# Locating the biaxial strain in the (0001) plane that yields a desired minimum direct gap for Ca2AsCl (P3m1)

For Ca2AsCl (P3m1), we vary the biaxial strain in the (0001) plane until the minimum direct gap matches 1.699 eV to within 0.010 eV, calculated with LDA in Quantum ESPRESSO. These calculations start from structures relaxed with PBEsol. The accessible settings are restricted to -1.5, 0, +1.5 and +3 %.

At 0 %, the initial calculation yields 1.588 eV. The value is too low. To learn which way to move, a second run at +1.5 % is made, giving 1.654 eV. From a straight line through the last two runs, the target lies near +2.5 %. Running at the nearest setting, +3 %, yields 1.704 eV. This value falls inside the tolerance, which concludes the search.

The runs, in the order carried out, are collected in the following table.

| strain (%) | minimum direct gap (eV) |
|---|---|
| 0 | 1.588 |
| 1.5 | 1.654 |
| 3 | 1.704 |